The aim is to find the biaxial strain in the (100) plane at which Ti2SeS (Imm2) has a mean nearest-neighbour distance of 2.487 Å (tolerance 0.001 Å). Calculations were run with PET-OMAD-S in UPET. The available settings are limited to -1.5, -0.75, 0, +0.75 and +1.5 %.

Starting at 0 %, the value obtained is 2.494 Å. It is known that stretching a crystal usually moves its atoms apart. As the value at this point was too high, −1.5 % was chosen next and returned 2.480 Å. The last two runs, joined by a straight line, point to about −0.75 %. Taking the nearest available setting, −0.75 %, gives 2.487 Å. The result falls within the tolerance, which completes the search.